To find the biaxial strain in the (10-10) plane that brings the volume per atom of LiNbO3 (R-3) to 11.40 Å³ within 0.03 Å³, runs with PBEsol in VASP are made at several settings. Runs could be performed at -1.2, 0, +1.2 and +2.4 % and at no other settings.

The first run, at 0 %, gives 11.02 Å³.
The value so far was too low. Since stretching a crystal usually gives it more volume, the next run moved to +2.4 %, which gave 11.39 Å³.
The result falls within the tolerance, which concluded the search.